Screening crystals of space group P6_3/mmc by band gap

The aim is to find, among 9 crystals of space group P6_3/mmc, one with a band gap of 1.40 eV, give or take 0.06 eV. Candidates are calculated one by one with G0W0@PBE in VASP. Before these calculations, the crystal structures were relaxed with r2SCAN.

Each candidate's mean atomic mass is already available. Here they are.

| candidate | mean atomic mass (u) |
|---|---|
| Li3Sb | 36 |
| NaS | 28 |
| LiS | 20 |
| Na3Sb | 48 |
| Li3As | 24 |
| Li3N | 9 |
| SnTe | 123 |
| Li3P | 13 |
| LiNbO2 | 33 |

Earlier results for crystals of space group P6_3/mmc show that those with a higher mean atomic mass mostly have a smaller band gap, which helps guide the choice.

Candidate one is LiS, and it gives 2.53 eV. Too high, so the next pick has a higher mean atomic mass. That is SnTe, at 123 u, and it comes out at 0.59 eV. That is too low, so a crystal with a lower mean atomic mass is next: Na3Sb, whose mean atomic mass is 48 u. It gives 1.00 eV. The result is below the target. Moving to a lower mean atomic mass, we try Li3As (24 u), which gives 1.33 eV. The results so far, together with the search rule, narrow the wanted mean atomic mass to between 20 u and 24 u. Unfortunately, no candidate left to try falls there, so the search ends here. The closest value we saw was 1.33 eV, for Li3As.